This search looks for the strain along [001] under uniaxial stress at which KLaSn2O6 (P4/mmm) has a mean nearest-neighbour distance of 2.187 Å, within 0.001 Å. Each run uses CHGNet 0.3.0+D3(BJ) in the chgnet package. Runs are available only at -2, -1, 0, +1 and +2 %.

At 0 %, the first run gives 2.197 Å. The last result was too high. The next setting was chosen on the side indicated by a known effect. That effect is that stretching a crystal usually moves its atoms apart. With −2 %, the value is 2.187 Å. The search finished after two runs. The last result is within the tolerance.